The biaxial strain in the (001) plane is sought at which Al6Co2RhRu3 (Cm) has a density of 7.60 g/cm³, within 0.02 g/cm³, using calculations with PBE in CP2K. Calculations are available only at -3.6, -2.4, -1.2 and 0 %.

Starting at 0 %, the result is 7.35 g/cm³. The result is too low, and because stretching a crystal usually lowers its density, the search moves to −2.4 %, where the value is 7.60 g/cm³. The result meets the target of 7.60 g/cm³ within the tolerance, so the search stops here.